Target: a density of 8.175 g/cm³, within 0.300 g/cm³. Candidates: 17 crystals that contain ruthenium. Each is calculated in turn with PBE in the unnamed code. The following table gives each candidate with its mean atomic mass, known beforehand.

| candidate | mean atomic mass (u) |
|---|---|
| Cs2ScRuC6N6 (Fm-3m) | 35.5 |
| CuRu4 (P6/mmm) | 93.6 |
| Co3Ru2Si5 (P4/mmm) | 51.9 |
| Al3RuGe2 (P4mm) | 54.5 |
| RuSi (CsCl type) | 64.6 |
| BaRu3 (I4/mmm) | 110.1 |
| Li2Ru (Pn-3m) | 38.3 |
| RuWO4 (P2/m) | 58.2 |
| Hf3Ru (Cu3Au type) | 159.1 |
| RuSi4 (F-43m) | 42.7 |
| Al3Ru (P6/mmm) | 45.5 |
| Ru3B5 (P-6m2) | 44.7 |
| CoRu3Si4 (P4/mmm) | 59.3 |
| RuS (zinc blende) | 66.6 |
| CoRu3 (P-6m2) | 90.5 |
| RuMo3 (P-6m2) | 97.2 |
| Sr3Ru (P6_3/mmc) | 91.0 |

Earlier results cover crystals that contain ruthenium. Within this group, the density is mostly higher when the mean atomic mass is higher. This trend guides the next choice.

Run 1: Co3Ru2Si5. Result: 7.455 g/cm³. The value lies below the target. So the next candidate should have a higher mean atomic mass. CoRu3Si4 is chosen, at 59.3 u. Its result is 8.020 g/cm³. The tolerance is met. This crystal is the result of the search.